Calculations with PBE+D4 in VASP 6.6.1 tell us at which biaxial strain in the (0001) plane the volume per atom of InSe (P-6m2) equals 30.23 Å³ within 0.10 Å³. Only the settings -3, -1.5, 0, +1.5 and +3 % are available for a run, and the search stays within them.

The first run, at 0 %, gives 29.21 Å³. The current result is too low. Since stretching a crystal usually gives it more volume, the next run moves to +1.5 %, which gives 29.72 Å³. A straight line through the last two runs reaches the target at about +3.0 %. The nearest available setting is +3 %, and it gives 30.19 Å³. The result falls within the tolerance, which completes the search.